Selection by Fermi velocity within crystals of space group R-3m

The aim of this search is to find which of 14 crystals of space group R-3m has a Fermi velocity of 4.3 ×10⁵ m/s, within 0.4 ×10⁵ m/s. The Fermi velocity is calculated for one candidate at a time with PW91 in FLEUR. The structures used here were relaxed beforehand with PBE. The search can draw on the mean atomic mass, which is known for each candidate and listed below.

```
candidate  mean atomic mass (u)
NaTiS2                     33.7
AlAg                       67.4
Co3Cu                      60.1
AlInTe2                    99.3
FeNi                       57.3
SnPb                      163.0
Co3Rh                      69.9
TiWN2                      64.9
RhRu3                     101.5
Co3Pd                      70.8
AgAu                      152.4
In                        114.8
Cu3Rh                      73.4
LiGaTe2                    83.0
```

The choice among the candidates draws on earlier results for crystals of space group R-3m, in which those with a higher mean atomic mass mostly also have a higher Fermi velocity. The search started from NaTiS2, for which the calculated Fermi velocity is 2.6 ×10⁵ m/s. The result lies below the target. Accordingly, FeNi was selected, whose mean atomic mass of 57.3 u is higher. Its calculation yielded 3.4 ×10⁵ m/s. Joining the last two results by a straight line gives a mean atomic mass of about 83.8 u for the target. Among those left, LiGaTe2 (83.0 u) is nearest, and its result was 4.4 ×10⁵ m/s. This crystal meets the requirement, and the search is accordingly closed.